Strain along [1-100] under uniaxial stress as a means of setting the uniaxial stress of ZrAl4C4 (P-3m1)

This study seeks the strain along [1-100] under uniaxial stress that brings the uniaxial stress of ZrAl4C4 (P-3m1) to −6.72 GPa, within 0.60 GPa, by means of r2SCAN calculations with the unnamed plane-wave code. The set of settings at which runs were possible comprises -2, -1, +1 and +2 % and no others.

We begin at −1 %, which gives −3.25 GPa.

The current value is too high. As more stretching needs more tensile stress, the appropriate next setting is −2 %, for which the calculation returned −6.64 GPa.

The result agrees with the target of −6.72 GPa within the tolerance, which concludes the search.